Screening crystals of space group P2_1/c for a target band gap

The search is for a crystal among 14 crystals of space group P2_1/c whose band gap is 2.21 eV within 0.20 eV. Calculations with PBE in VASP are done for one candidate at a time. For each candidate, mean nearest-neighbour distance is already known from earlier calculations and is listed here:

| candidate | mean nearest-neighbour distance (Å) |
|---|---|
| TiO2 | 1.915 |
| VMnO4 | 1.895 |
| Sr2ZrHfO6 | 2.187 |
| FeTeS | 2.395 |
| CsHSO4 | 1.584 |
| Pb2O3 | 2.217 |
| RhRuO4 | 1.955 |
| GeTe2O6 | 1.912 |
| MgSiO3 | 1.709 |
| Pt2SiGe | 2.465 |
| CoAuSe4 | 2.453 |
| YNbO4 | 2.020 |
| Y2Si2O7 | 1.755 |
| Mg3N2O8 | 1.533 |

For crystals of space group P2_1/c, earlier results show that a larger mean nearest-neighbour distance mostly goes with a smaller band gap. This was used to guide the choice.

The search begins with Pb2O3. Its band gap comes out as 1.04 eV. Too low a value is obtained, so the search moves to a smaller mean nearest-neighbour distance. YNbO4, at 2.020 Å, gives 2.17 eV. With the target of 2.21 eV matched within tolerance, the search ends at this crystal after two runs.